### On the strain along [100] under uniaxial stress at which MgSiO3 (Pnma) attains a set volume per atom

The search concerns MgSiO3 (Pnma): which strain along [100] under uniaxial stress gives a volume per atom of 8.016 Å³, within 0.005 Å³? It is carried out with LDA in CP2K 2026.2. No settings other than -0.75, 0, +0.75 and +1.5 % are available for runs.

The first run is made at 0 %. Result: 8.043 Å³.

So far the result is too high. It is known that stretching a crystal usually gives it more volume. The next setting was therefore -0.75 %, which gave 8.014 Å³.

This is close enough to the target. The search was completed in two runs.

Interpolation between runs puts exactly 8.016 Å³ at about -0.698 %.